The target is a formation energy of −1.885 eV/atom for GeSnO4 (Immm), within 0.020 eV/atom. I varied the share of Ge replaced by Si and calculated each setting with r2SCAN+rVV10 in the unnamed plane-wave code. I can only run it at 0, 25, 50, 75 and 100 %.

At 100 %, the first result is −2.308 eV/atom. Since the first run already used a setting at the end of the range, there was nowhere to go but back. Its value had been too low. I moved to 50 %. That run gives −2.103 eV/atom. Still short of the target, though in the right direction. At 25 % the result is −1.980 eV/atom. Drawing a straight line through the last two points puts the target near 6 %. The nearest setting I can use is 0 %. It gives −1.878 eV/atom. This is close enough to −1.885 eV/atom. The search ends after four runs.